**Finding the crystal among crystals that contain sodium with the wanted minimum direct gap**

The aim here is to find, among 11 crystals that contain sodium, one with a minimum direct gap of 2.30 eV to within 0.10 eV. Each candidate gets its own PBEsol calculation in GPAW 26.7.0, one after the other. For the geometry, we relied on structures relaxed earlier with r2SCAN.

The table gives the known mean atomic mass of each candidate.

| candidate | structure | mean atomic mass (u) |
|---|---|---|
| K2Na2I2O | I4/mmm | 56 |
| Na2BeSnS4 | I-4 | 38 |
| NaLuSeS | I4_1md | 77 |
| Ba2Na2CS | P-6m2 | 61 |
| Na2Te | antifluorite | 58 |
| NaPb2BiO6 | P4mm | 74 |
| NaBiTe2 | I4_1/amd | 122 |
| Na3BiO4 | P2/c | 43 |
| NaBiF6 | Fm-3m | 43 |
| NaScW2O8 | I-4 | 47 |
| NaTi2BiO6 | R3 | 42 |

For crystals that contain sodium, past results suggest that a smaller minimum direct gap usually comes with a higher mean atomic mass. We pick candidates with that in mind. First up is NaPb2BiO6, with a minimum direct gap of 0.72 eV. Too low. Going to a lower mean atomic mass, we tried Na2BeSnS4 (38 u) and got 2.32 eV. This crystal meets the target of 2.30 eV, which completes the search.